For HfTi3O8 (Cmmm), the density is to be brought to 5.71 g/cm³, within 0.01 g/cm³, by choosing the strain along [100] under uniaxial stress. Calculations with PET-OMAD-S in UPET at different settings settle the question. Here the available settings are -1, 0, +1 and +2 %, and results exist for no others.

The search opens with a run at 0 %, which gives 5.76 g/cm³. As the value we have is too high, we use the fact that stretching a crystal usually lowers its density to decide where to go next. This points to +1 %, for which the calculation gives 5.71 g/cm³. This meets the target of 5.71 g/cm³ within the tolerance, which ends the search.